My aim was to find a crystal among 11 crystals of space group P2_1/m with a maximum zone-centre phonon frequency without LO shift of 684.10 cm⁻¹, allowing a deviation of 20.00 cm⁻¹. Each candidate was calculated separately with MACE-MPA-0 in MACE. I started from the known mean atomic mass of the candidates, listed below.

| candidate | mean atomic mass (u) |
|---|---|
| ZrHfCuP | 91 |
| Ta2NiPtSi2 | 112 |
| Hf2TiMoSi2 | 93 |
| Hf2NiPtSi2 | 111 |
| Sn3Te2 | 122 |
| CoPtSiGe | 89 |
| CsAsH2O4 | 34 |
| CoNiSiGe | 55 |
| LaAsO3 | 52 |
| Zr2NiPtSi2 | 82 |
| Ti2NiPtSi2 | 68 |

Since earlier results for crystals of space group P2_1/m show that a higher mean atomic mass mostly means a lower maximum zone-centre phonon frequency without LO shift, I used the mean atomic mass to decide where to look next.

I began the search with ZrHfCuP and obtained 313.95 cm⁻¹.

Since the result was below the target, I moved to a lower mean atomic mass and tried Zr2NiPtSi2 (82 u), which gave 351.77 cm⁻¹.

This was too low, so I chose a crystal with a lower mean atomic mass next: Ti2NiPtSi2, whose mean atomic mass is 68 u. It gave 378.08 cm⁻¹.

To bring the result up, I went to CoNiSiGe, which has a lower mean atomic mass (55 u). Its result was 358.73 cm⁻¹.

For CoNiSiGe, the value went in the wrong direction, which shows that the mean atomic mass alone does not decide the result. I kept on with the search. To bring the result up, I went to LaAsO3, which has a lower mean atomic mass (52 u). Its result was 698.00 cm⁻¹.

So this is the crystal I was searching for, and I stopped at this point.